Candidates from a set of 10 crystals of the CsCl type are calculated in turn, with PET-OMat-S in UPET, until one has an elastic constant C44 within 3.00 GPa of 40.81 GPa.

For each candidate, the volume per atom is already available from previous calculations.

```
candidate  volume per atom (Å³)
ScAg                       20.3
MnCo                       11.6
LaAg                       28.2
YMg                        27.4
MnPd                       15.2
YAg                        24.2
ScRu                       16.6
MnZn                       13.6
LaZn                       26.6
SrHg                       32.3
```

The choice is guided by earlier results for crystals of the CsCl type. In these, a larger volume per atom mostly accompanies a lower elastic constant C44. The first candidate is MnZn. Its elastic constant C44 comes out as 96.24 GPa. The result exceeds the target. The next candidate should have a larger volume per atom, and YAg, at 24.2 Å³, is chosen. It yields 30.70 GPa. A linear estimate places the target at a volume per atom of about 22.6 Å³. Among those not yet calculated, ScAg comes closest with 20.3 Å³. It yields 40.80 GPa. This crystal is the one sought, and the search ends.